### A screen of crystals of space group I4/mmm that contain oxygen by band gap

Among 10 crystals of space group I4/mmm that contain oxygen, the question is which has a band gap of 4.09 eV, within 0.20 eV. To answer it, candidates are calculated in turn with AM05 in VASP. Previous calculations provide the volume per atom of each candidate. They are listed in the table below.

```
candidate  volume per atom (Å³)
Ba2SnO4                    16.3
BaO2                       16.2
Ca2SiO4                    10.6
Sr3Ti2O7                   12.9
Bi2SeO2                    18.3
Ba2ZrO4                    16.7
Ba2GeO4                    14.7
La2CuO4                    14.1
Sr2SiO4                    12.0
CsO2                       23.5
```

For crystals of space group I4/mmm that contain oxygen, previous results suggest a simple guide: where the volume per atom is larger, the band gap is mostly smaller. The candidates are picked with this in mind. First calculated is La2CuO4, and the result is 0.00 eV. The value is too low. A smaller volume per atom should help, so Ca2SiO4 (10.6 Å³) is next. Its result is 4.35 eV. Joining the last two results by a straight line, the target falls at a volume per atom of roughly 10.8 Å³. Among those left, Sr2SiO4 with 12.0 Å³ is nearest, and its result is 4.21 eV. With this result the search is complete, and this is the crystal that was looked for.